## Screening crystals of space group Fm-3m by mean nearest-neighbour distance

The question: which of 9 crystals of space group Fm-3m has a mean nearest-neighbour distance of 2.15 Å, within 0.03 Å? The mean nearest-neighbour distance is calculated with r2SCAN+D3(BJ) in the unnamed code, one candidate at a time. The mean atomic mass is available for all candidates:

```
candidate  mean atomic mass (u)
SrMgTi2O6                  30.4
Na6CdI8                    84.4
Na6CdCl8                   35.6
Ba2TiSiO6                  44.7
K2MgZnF6                   28.2
Cu3Sn                      77.3
Ca2AlRuO6                  30.4
Ba2TaAlO6                  57.9
Na6CdBr8                   59.3
```

We know something from earlier results. In crystals of space group Fm-3m, the mean nearest-neighbour distance is mostly larger when the mean atomic mass is higher. The search uses this.

The first candidate is Na6CdCl8. Its mean nearest-neighbour distance comes out as 2.71 Å. Too high. The next choice is K2MgZnF6, whose mean atomic mass is lower, at 28.2 u. Its result is 2.15 Å. This crystal is the one sought. The search took two runs.